Search over biaxial strain in the (100) plane for the mean nearest-neighbour distance of Ta2NbCN2 (Pm)

Calculations with PET-OMat-S in UPET determine the biaxial strain in the (100) plane at which the mean nearest-neighbour distance of Ta2NbCN2 (Pm) comes to 2.1064 Å, within 0.0010 Å. The available settings are limited to -1.5, 0, +1.5 and +3 %.

The first run, at 0 %, gives 2.1004 Å. So far the value was too low. The next setting, +1.5 %, lies on the side indicated by the fact that stretching a crystal usually moves its atoms apart. Its result was 2.1058 Å. The target of 2.1064 Å is met within the tolerance, and the search is complete.